For 12 crystals that contain zinc, the question is which one reaches a mean nearest-neighbour distance of 2.63 Å within 0.03 Å. One candidate after another is calculated with PBE, using Quantum ESPRESSO 7.5.

The mean atomic mass is already known for every candidate and is listed below.

| candidate | structure | mean atomic mass (u) |
|---|---|---|
| ZrZn2 | cubic Laves | 74.0 |
| ZnGaHgAs2 | P2/m | 97.1 |
| Zn6Te4SeS | C222 | 84.5 |
| MgZn3CdS5 | R3m | 49.3 |
| LaZn2PC | P4mm | 62.5 |
| ZnNi3N | Pm-3m | 51.1 |
| ZnCdTeSe | Pmm2 | 96.1 |
| Zn2Hg2PbO5 | C2/m | 81.9 |
| MgZn3O4 | Pm-3m | 35.6 |
| ZnSiAs2 | I-42d | 60.8 |
| HfTiZn2O6 | C2/m | 45.3 |
| Mg6ZnO7 | R-3m | 23.1 |

Earlier results for crystals that contain zinc show that those with a higher mean atomic mass mostly have a larger mean nearest-neighbour distance, and this guides the choice.

As a starting point, Zn6Te4SeS is calculated, giving a mean nearest-neighbour distance of 2.55 Å. The value is below the target. Moving to a higher mean atomic mass, the search turns to ZnCdTeSe (96.1 u), which gives 2.61 Å. Since its value falls within the tolerance, this crystal is the one sought.